Which biaxial strain in the (001) plane gives Hf2TiN3 (Immm) a strain normal to the plane of 0.63 %, within 0.10 %? Runs with PBE in VASP are used to find it. Runs are available only at -1.6, -0.8, +0.8 and +1.6 %.

Run one is at +0.8 % and gives -0.55 %. The last result was too low. The next setting was chosen on the side indicated by a known effect. That effect is that a crystal that is stretched in a plane usually gets thinner across it. With -1.6 %, the value is 1.20 %. A straight line through the last two results meets the target near -0.82 %. The run at -0.8 % gives 0.59 %. This value lies close enough to the target of 0.63 %. The search is complete.